The strain normal to the plane of Ge3Sn4 (C2/m) should come to -4.292 %, within 0.400 %. Calculations in GPAW 26.7.0 with PBE show at which biaxial strain in the (010) plane this happens. Runs are possible only at -2.4, -1.2, +1.2 and +2.4 %.

The first run, at -1.2 %, gives 1.627 %. The current result is too high. It is known that a crystal that is stretched in a plane usually gets thinner across it. This points to +1.2 %, which gives -1.789 %. A linear estimate places the target at about +3.0 %. Since +2.4 % is the nearest available setting, the next run uses it and gives -4.117 %. That is within the tolerance. The search ends after three runs.